### Search over strain along [0001] under uniaxial stress for the minimum direct gap of TiSi6C7 (R3m)

For TiSi6C7 (R3m), the strain along [0001] under uniaxial stress giving a minimum direct gap of 1.41 eV, within 0.01 eV, was sought. The runs used PBEsol in Quantum ESPRESSO. Runs were available for -1.5, -0.75, 0, +0.75 and +1.5 %, and only for these.

At −0.75 %, the starting point, the result was 1.43 eV. Since the result was too high and a single run gave no direction, a second run followed at 0 %. The result was 1.41 eV. The search ended here, since the result was within the tolerance.